# A wanted lattice parameter a for Li2O (antifluorite) by adjusting the share of O replaced by Te

The aim is the share of O replaced by Te at which Li2O (antifluorite) has a lattice parameter a of 5.206 Å, to within 0.100 Å. Calculations use r2SCAN in VASP. Only the settings 0, 25, 75 and 100 % are available for calculation, and no values in between can be run.

The first run, at 100 %, gives 6.519 Å.

The opening run, at the extreme setting, gave a value above the target. That leaves settings on a single side, and 25 % came next, with a result of 5.177 Å.

That result is within the tolerance, and the search stops after two runs.

Between the runs, interpolation puts exactly 5.206 Å at about 26.6 %.